# Density of WMoO6 (Imma) as a function of pressure

Calculations with r2SCAN in VASP are used to identify the pressure that brings the density of WMoO6 (Imma) to 5.598 g/cm³, within 0.009 g/cm³. The set of permitted settings comprises 0, 1.5, 3 and 4.5 GPa and nothing beyond these.

The search begins at 0 GPa, where the result is 5.539 g/cm³. The result so far is too low. The relation that pressure raises the density determines the side on which the search continues, and the calculation at 3 GPa yields 5.659 g/cm³. The last two runs, joined by a straight line, indicate the target at roughly 1.5 GPa. The closest setting that can be used is 1.5 GPa, where the result is 5.603 g/cm³. This agrees with the target within the tolerance, so no further calculation is required.